# Targeting a prescribed volume per atom of BaMnO3 (P6_3/mmc) via the pressure

We determine the pressure at which the volume per atom of BaMnO3 (P6_3/mmc) reaches 13.63 Å³ within 0.03 Å³, using PET-OMat-S+D3(BJ) calculations in UPET 0.3.1. Calculations are available only at the following settings: 0, 1.5, 3 and 4.5 GPa.

At 0 GPa, the initial calculation yields 14.07 Å³. It is known that pressure lowers the volume per atom. As the value so far is too high, the search moves to 1.5 GPa, which gives 13.84 Å³. Taking the last two results as linear gives about 2.9 GPa for the target. The nearest available setting is 3 GPa, with 13.62 Å³. As this is within tolerance of the target value, no further runs are needed.